Among 12 crystals of four elements, one with a density of 7.7 g/cm³, within 0.3 g/cm³, was sought. The density was calculated for one candidate at a time with SIESTA at the LDA level. For all candidates, the mean atomic mass was known beforehand. The values are given below.

| candidate | mean atomic mass (u) |
|---|---|
| TaNb2V3C6 (P-6) | 49 |
| TiTaW5Mo (R3m) | 155 |
| Mg7HgTe2Se6 (Amm2) | 69 |
| NiAgPCl (R3m) | 58 |
| TaVCN (P3m1) | 64 |
| Na3Al3Ga2N6 (P-6) | 27 |
| NiPdTe2Se2 (P2/m) | 96 |
| Ti2SnPbO6 (P4/mmm) | 52 |
| HfSnPbC (P3m1) | 129 |
| Sr2H2BrCl (P4mm) | 49 |
| Ba2NbFeO6 (P4/mmm) | 52 |
| ReMoSe3S (P3m1) | 92 |

The selection is guided by earlier results for crystals of four elements, in which a higher mean atomic mass mostly went with a higher density.

1. The search was started with Na3Al3Ga2N6. Its density was found to be 3.7 g/cm³.
2. The value falls short of the target. Accordingly, Mg7HgTe2Se6, whose mean atomic mass is higher at 69 u, was calculated next and yielded 4.1 g/cm³.
3. Since the last result was too low, a candidate with a higher mean atomic mass was taken. For NiPdTe2Se2 (96 u), 7.8 g/cm³ was obtained.

The target of 7.7 g/cm³ is thus met within the tolerance, and the search is concluded after three runs.